**Selecting by ionisation energy among films with (110) faces**

In this section I look among 9 films with (110) faces for one whose ionisation energy is 5.741 eV, to within 0.100 eV. Each candidate was calculated in turn with HSE06@PBE, using GPAW. The atomic positions and cell shapes are those obtained by an earlier relaxation with PBEsol.

The table below gives the band gap for each candidate, as obtained in earlier calculations.

```
candidate	crystal structure	film	band gap (eV)
BAs(110)	zinc blende	11.8 Å	0.908
CdTe(110)	zinc blende	9.1 Å	2.138
Mg2Cd3O5(110)	–	9 Å, Mg at the surface	2.137
AlN(110)	zinc blende	7.7 Å	3.572
BeO(110)	P4_2/mnm	4.9 Å	6.815
GaAlN2(110)	P4/mmm	4.1 Å	2.122
MgSe(110)	zinc blende	6.3 Å	3.542
MgS(110)	rock salt	20.1 Å	2.809
NaF(110)	rock salt	13.1 Å	6.971
```

For films with (110) faces, previous results indicate that the ionisation energy is mostly higher when the band gap is larger. This tells me which candidate to take next.

A first calculation, for NaF(110), gives 8.079 eV.

As the value is too high, I went on to MgS(110), whose band gap of 2.809 eV is smaller. The calculation gives 5.752 eV.

This is the crystal I was looking for, so the search ends here, after two runs.